We want the biaxial strain in its plane that brings the band gap of ZnPbTe2 (single layer) to 1.36 eV, allowing 0.02 eV either way. Calculations with AM05 in SIESTA 5.4.2 settle this. The settings we can compute are limited to -0.5, 0, +0.5 and +1 %.

Our first run is at 0 % and gives 1.31 eV. That is too low, and one run does not tell us which way to go, so we try a second run at -0.5 %. It gives 1.40 eV. The target of 1.36 eV lies between the results for -0.5 % and 0 %, which are neighbouring settings, but neither is within the tolerance. The closer one is -0.5 %, with 1.40 eV. A straight line between the two results reaches the target at about -0.28 %.